Finding the isotropic strain at which Rb3P (Fm-3m) reached a chosen volume per atom

The aim of this part was to find the isotropic strain at which the volume per atom of Rb3P (Fm-3m) reached 34.2 Å³, within 0.2 Å³. To answer this, calculations were run with PBEsol in the unnamed plane-wave code. Calculations could be done only for the settings -3.64, -3.17, -0.5 and 0 %, and no values between or beyond these were available.

The search began at 0 %, with a result of 34.6 Å³.

At this point the value was too high. From physics, a stretched lattice has more volume per atom. Following this, -3.17 % was run next and gave 31.4 Å³.

The last two runs, joined by a straight line, pointed to about -0.40 %. Since the nearest available setting was -0.5 %, the run was made there. It gave 34.1 Å³.

This met the target of 34.2 Å³ within the tolerance, so the search was complete.